This entry records a search for the biaxial strain in the (001) plane at which CaF2 (fluorite) has a density of 2.996 g/cm³, to within 0.007 g/cm³. All runs use PBE in VASP 6.6.1. No settings other than -1, 0, +1 and +2 % could be computed in this series.

The series began at +1 %, with a result of 3.045 g/cm³. It is known that stretching a crystal usually lowers its density. As the present value is too high, the search moved to +2 %, which gave 3.000 g/cm³. This result falls within the accepted tolerance around the target of 2.996 g/cm³. No further setting was tested.